**The mean nearest-neighbour distance of crystals that contain silver: selection of a crystal with the wanted value**

The mean nearest-neighbour distance is calculated with r2SCAN+D3(BJ)-ATM in the unnamed plane-wave code for one candidate at a time, until one of 10 crystals that contain silver gives 2.321 Å within 0.030 Å. The candidates are listed with their known mean atomic mass.

```
candidate          mean atomic mass (u)
BaLiAgGeSe4 (I-4)                  80.1
AgGaS2 (I-42d)                     60.4
AgInTe2 (I-42d)                   119.5
GaInAg2O4 (C2/m)                   58.0
Ag2S (Pn-3m)                       82.6
Ca3Ag3AsP2 (P3)                    64.5
AlAg7 (Fm-3m)                      97.8
Ag2O (Pn-3m)                       77.2
ZrZnAgC2 (I-4m2)                   57.7
In4Ag3 (I4/mmm)                   111.8
```

Earlier results for crystals that contain silver show that those with a higher mean atomic mass mostly have a larger mean nearest-neighbour distance. This is used to guide the choice of candidates.

Ca3Ag3AsP2 is calculated first, giving 2.759 Å. This is too high, so a crystal with a lower mean atomic mass is taken next: ZrZnAgC2, with 57.7 u. It gives 2.115 Å. A straight line through the last two results puts the target at a mean atomic mass of about 59.9 u. AgGaS2 comes nearest among those left (60.4 u) and gives 2.345 Å. With 2.345 Å, AgGaS2 meets the target of 2.321 Å. In all, three runs were made.